We search for the biaxial strain in the (0001) plane that brings the mean nearest-neighbour distance of MgZnO2 (P3m1) to 2.0001 Å, with a tolerance of 0.0009 Å. Each run uses MACE-MPA-0 in MACE. The choice of settings is limited to -0.8, 0, +0.8 and +1.6 %.

We start at 0 % and obtain 1.9940 Å. It is known that stretching a crystal usually moves its atoms apart. The value so far is too low, so the next run uses +0.8 %, with a result of 2.0005 Å. This falls within the tolerance. The search is complete after two runs. An interpolation between the runs places exactly 2.0001 Å at about +0.751 %.